We search 11 crystals that contain bismuth for one with a mean nearest-neighbour distance of 3.3157 Å, within 0.0300 Å. Each candidate is calculated in turn with PBEsol in SIESTA 5.4.2.

The mean atomic mass is already known for every candidate and is listed below.

| candidate | structure | mean atomic mass (u) |
|---|---|---|
| YNiBi | half-Heusler | 118.86 |
| LaFe2BiO6 | R32 | 55.56 |
| NaLi2LaBi2 | P-3m1 | 98.96 |
| PtBi | NiAs type | 202.03 |
| CaLaBi | I4/mmm | 129.32 |
| KHfTiBiO6 | F-43m | 57.04 |
| BaBiO3 | cubic perovskite | 78.86 |
| NaBiO3 | R-3 | 55.99 |
| Li4GaIn2Bi | R-3m | 67.01 |
| LiBiSe2 | R-3m | 93.47 |
| Zr4Co4BiSb3 | P-43m | 97.91 |

For crystals that contain bismuth, earlier results suggest that the mean atomic mass and the mean nearest-neighbour distance tend to rise together. That helps in choosing which candidate to try.

We start with Zr4Co4BiSb3, which gives 2.6115 Å. That falls short. A crystal with a higher mean atomic mass is next, namely CaLaBi at 129.32 u, giving 3.3151 Å. So this is the crystal that matches the target of 3.3157 Å, and the search ends.